Tuning the density of states near the Fermi level of Co8SiGe3 (Imm2) by pressure

Search over pressure for Co8SiGe3 (Imm2). Target density of states near the Fermi level: 1.06 states/eV per atom within 0.01 states/eV per atom. Each run is an LDA calculation in SIESTA 5.4.2. The choice is limited to 0, 4, 8 and 16 GPa. Runs at other settings are not possible.

First setting 0 GPa. The value comes out as 1.16 states/eV per atom. An extreme setting was used for the first run. The value it gave was too high. The search can only move one way from there. 4 GPa came next. It gave 1.13 states/eV per atom. By a straight line through the last two results, the target lies near 13.3 GPa. 16 GPa is the closest setting available. It yields 1.06 states/eV per atom. This lies within the tolerance. The search ends.